MgH2O2 (P-3m1): which biaxial strain in the (0001) plane gives a minimum direct gap of 7.51 eV, to within 0.02 eV? Calculations with G0W0@LDA in ABINIT 10.8.3 should answer this. Geometries: taken from a prior relaxation with PBE+D3(BJ). Only 0, +1, +2 and +3 % can be run, and nothing else is available.

First run at +3 %: 7.29 eV.

A value below the target at the end of the range leaves only one direction open. The run with +2 % comes next and gives 7.40 eV.

The last two runs, joined by a straight line, meet the target at roughly +1.0 %. Using +1 %, the nearest available, gives 7.51 eV.

Inside the tolerance, so search finished. Total: three runs.